### Locating a specified phonon-limited resistivity at 300 K among crystals that contain copper

This memo records a search among 9 crystals that contain copper for a phonon-limited resistivity at 300 K of 11 μΩ cm within 1 μΩ cm, calculating one candidate at a time with PBEsol in the unnamed plane-wave code. Candidate Fermi velocities from earlier calculations are tabulated below.

| candidate | mean Fermi velocity (×10⁵ m/s) |
|---|---|
| TiCu2Mo (Pmmm) | 3.7 |
| Al3Cu (Cmmm) | 10.3 |
| NbAlCuAg (P4mm) | 6.4 |
| CoCuRhMo (I-4m2) | 3.0 |
| TiCuRuW (P4mm) | 3.7 |
| NiCu2 (I4/mmm) | 4.4 |
| CuRu3 (P4/mmm) | 4.0 |
| NiCuRu2 (P3m1) | 3.2 |
| Cu2AgIr (P3m1) | 4.9 |

Guide for crystals that contain copper: a higher Fermi velocity mostly means a lower phonon-limited resistivity at 300 K, according to earlier results. Candidate 1: Al3Cu. Result: 5 μΩ cm. The result is below the target, so the next candidate has a lower Fermi velocity: NbAlCuAg, at 6.4 ×10⁵ m/s. It gives 10 μΩ cm. This crystal meets the target of 11 μΩ cm within tolerance. The search ends after two runs.